Target: an elastic constant C44 of 74 GPa, within 3 GPa. The candidates are 10 crystals that contain lanthanum. Their elastic constant C44 is calculated one by one with PBE in the unnamed code. Earlier calculations give the formation energy of each candidate. The table lists them.

```json
[
  {"candidate": "KLaTi2O6", "structure": "Fm-3m", "formation energy (eV/atom)": -2.9876},
  {"candidate": "LaHf2CuO6", "structure": "P4/mmm", "formation energy (eV/atom)": -2.7780},
  {"candidate": "La3ScGe3", "structure": "P-6m2", "formation energy (eV/atom)": -0.7161},
  {"candidate": "LaAlO3", "structure": "cubic perovskite", "formation energy (eV/atom)": -3.2673},
  {"candidate": "KLaHf2O6", "structure": "Fm-3m", "formation energy (eV/atom)": -3.1290},
  {"candidate": "La2FeBiO6", "structure": "R-3", "formation energy (eV/atom)": -2.2220},
  {"candidate": "La2FeCoSi2", "structure": "P-4m2", "formation energy (eV/atom)": -0.6445},
  {"candidate": "CaLaAl2O6", "structure": "Fm-3m", "formation energy (eV/atom)": -2.9361},
  {"candidate": "La2AlFeO6", "structure": "R-3", "formation energy (eV/atom)": -2.7974},
  {"candidate": "KLaSn2O6", "structure": "Fm-3m", "formation energy (eV/atom)": -1.9853}
]
```

The candidates are crystals that contain lanthanum. For such crystals that contain lanthanum, earlier results link a higher formation energy with a lower elastic constant C44 in most cases. The choice relies on this link.

The opening candidate is LaHf2CuO6, with a result of 25 GPa. The result is too low. Next comes KLaHf2O6, with a lower formation energy of -3.1290 eV/atom. Its value is 74 GPa. It matches the target of 74 GPa. The search stops after two runs.